Search among crystals of three elements for a specified bulk modulus

For 14 crystals of three elements, the task is to find one whose bulk modulus equals 45.3 GPa within 9.0 GPa, by calculating the bulk modulus of single candidates in UPET with PET-OMat-S.

Earlier calculations provide the mean nearest-neighbour distance for every candidate, as shown below.

```
candidate          mean nearest-neighbour distance (Å)
SiGeC14 (Imm2)                                  1.5982
CoPd2Si6 (Immm)                                 2.3667
Hf8C5N (C222)                                   2.2687
Al3Ni2Ag (P4/mmm)                               2.5457
Al4Ni3Ru (P4/mmm)                               2.5194
Co2Ni3Pd (P3m1)                                 2.4758
Fe2Te3Se (Pm)                                   2.4840
Ti2NbN3 (I4/mmm)                                2.1119
Co4OsN4 (P-43m)                                 1.9420
KNaTe (P4/nmm)                                  3.2878
La3CoBr3 (Pm-3m)                                3.0129
Ga2Pt9Sn (P-3m1)                                2.7847
FeCoPt (I4mm)                                   2.5116
Zr4Pt7Ge6 (Im-3m)                               2.6961
```

The choice of candidates is guided by earlier results for crystals of three elements, in which a larger mean nearest-neighbour distance mostly goes with a lower bulk modulus. CoPd2Si6 was calculated first and yielded 134.6 GPa. As the last result is too high, Ga2Pt9Sn, with a larger mean nearest-neighbour distance (2.7847 Å), was calculated next and gave 200.1 GPa. The value obtained for Ga2Pt9Sn runs counter to the rule of thumb, indicating that the mean nearest-neighbour distance is not all that matters. The search is therefore continued. To bring the value down, the search moved to a larger mean nearest-neighbour distance: KNaTe, with 3.2878 Å, gave 16.3 GPa. A linear estimate from the last two points places the target near a mean nearest-neighbour distance of 3.2084 Å. The closest remaining candidate is La3CoBr3, at 3.0129 Å, which yielded 45.0 GPa. The target of 45.3 GPa is thereby met within the tolerance, and this crystal is identified as the one sought.